**A target effective electron mass among crystals that contain indium**

The task is to find, among 8 crystals that contain indium, a crystal with an effective electron mass of 0.11 mₑ, to within 0.01 mₑ, calculating one candidate at a time with r2SCAN in VASP 6.6.1.

From earlier calculations we already know the band gap of each candidate, which is listed here:

| candidate | band gap (eV) |
|---|---|
| AlGaIn3N5 (R3m) | 0.6 |
| In3BN4 (R-3m) | 0.6 |
| Al2InSb2As (Cm) | 1.0 |
| AlIn5As6 (Pmm2) | 0.4 |
| InCu2BS4 (I-4) | 1.6 |
| In2HgTe4 (I-4) | 0.9 |
| GaInSeS (Pmn2_1) | 1.8 |
| In2Pb2O5 (Ima2) | 1.7 |

Among earlier results for crystals that contain indium, those with a larger band gap mostly have a larger effective electron mass, so that is what guides the choice here. We start with InCu2BS4, and its effective electron mass comes out as 0.23 mₑ. The result is too high, so a crystal with a smaller band gap comes next: In2HgTe4, with a band gap of 0.9 eV. It gives 0.10 mₑ. That settles it: this crystal is the one we were looking for.